**A search of crystals of space group I4mm for a given volume per atom**

The question in this section is which of 15 crystals of space group I4mm has a volume per atom of 11.8 Å³, to within 1.0 Å³. The volume per atom was calculated one candidate at a time with PET-MAD-S 1.6 in UPET.

The following table lists the known mean atomic mass of each candidate.

```
candidate     mean atomic mass (u)
MoSiC                           45
Ta2W2Mo                        165
BePb4Se4S                      119
YScV2Si4S4                      40
HfMoS5                          62
Sr2CaTi2O7                      35
HfMoO5                          51
K2SnI4BrCl                      91
Rb2InAgBrCl5                    65
Sn2Pb3Te3Se2                   140
HfMoSe5                         96
VWO5                            45
Pb5TeSe2S2                     139
GeSn4Te4Se                     114
Li5Sn7                          72
```

Earlier results for crystals of space group I4mm show that those with a higher mean atomic mass mostly have a larger volume per atom, and this was used to guide the choice of candidates. For the first candidate, Li5Sn7, the volume per atom is 22.6 Å³. Since the result is too high, I moved to Sr2CaTi2O7, whose mean atomic mass is lower at 35 u, and this gives 12.6 Å³. This lies close enough to the target of 11.8 Å³, so the search ended with this crystal after two runs.